Which of 15 crystals of space group P-6m2 has a Fermi velocity of 2.0 ×10⁵ m/s, within 0.2 ×10⁵ m/s? We calculate the Fermi velocity one candidate at a time with PBE in SIESTA.

The table below gives the known mean atomic mass of each candidate.

| candidate | mean atomic mass (u) |
|---|---|
| AlCo3 | 50.9 |
| ZrTiGe2 | 71.1 |
| WMoSb2 | 130.8 |
| TaWBC | 96.9 |
| FeNi3 | 58.0 |
| BaPtPb | 179.9 |
| NiCuIr2 | 126.7 |
| TaVC2 | 64.0 |
| TiMoSi2 | 50.0 |
| AlGaSbN | 58.1 |
| TaFeN2 | 66.2 |
| PtRu3 | 124.6 |
| CdCu2Sn | 89.6 |
| AgAu2Pd | 152.1 |
| TiMoN2 | 43.0 |

We let earlier results for crystals of space group P-6m2 guide the choice. In those, the ones with a higher mean atomic mass mostly have a higher Fermi velocity.

1. Our first calculation is for TaWBC, and it gives a Fermi velocity of 5.9 ×10⁵ m/s.
2. Since the result is above the target, we pick a crystal with a lower mean atomic mass, namely TiMoN2 (43.0 u). It gives 2.1 ×10⁵ m/s.

This is close enough, so the search ends with this crystal after two runs.